### A target maximum lasting d-shell moment among crystals that contain manganese

I searched 13 crystals that contain manganese for a maximum lasting d-shell moment of 3.77 μB, allowing 0.10 μB either way, calculating one candidate at a time with PBEsol+DMFT in w2dynamics. I took the crystal structures as relaxed with PBEsol and did not relax them again. DMFT describes the paramagnet at 600 K. Earlier calculations give the maximum instantaneous d-shell moment for all candidates. I list them below.

| candidate | max. instantaneous moment of a d shell (μB) |
|---|---|
| Mn2AlCo (F-43m) | 2.8 |
| Mn3Ge2Sn (P6/mmm) | 2.5 |
| MnCu4Sn (R3m) | 3.8 |
| MnPt7 (Cmmm) | 4.0 |
| MnGaInTe4 (I-4) | 4.8 |
| MnSi2 (P4/mmm) | 1.8 |
| SrMnWO6 (P312) | 3.2 |
| TiMnCo4Si2 (P4/nmm) | 3.5 |
| Mn4Al5Ni (P4/mmm) | 2.8 |
| Mn3B4 (Immm) | 2.2 |
| Mn3FeNi12 (Im-3m) | 3.6 |
| CaMn2Bi2 (P-3m1) | 3.9 |
| La2MnZnO6 (R-3) | 3.2 |

Earlier results show that, among crystals that contain manganese, a larger maximum instantaneous d-shell moment mostly goes with a larger maximum lasting d-shell moment. This guided which candidate I tried next.

1. The search began with SrMnWO6, which gave a maximum lasting d-shell moment of 2.95 μB.
2. To bring the value up, I turned to a crystal with a larger maximum instantaneous d-shell moment. That was Mn3FeNi12, at 3.6 μB, which gave 3.37 μB.
3. From a linear estimate through the last two results, the target lies near a maximum instantaneous d-shell moment of 4.0 μB. The closest remaining candidate is MnPt7, at 4.0 μB. It gave 3.91 μB.
4. The last two results place the target at a maximum instantaneous d-shell moment of about 3.9 μB on a straight line. Nearest among the remaining crystals is CaMn2Bi2 (3.9 μB), which gave 3.86 μB.

This crystal is the one I was looking for, so the search ends here.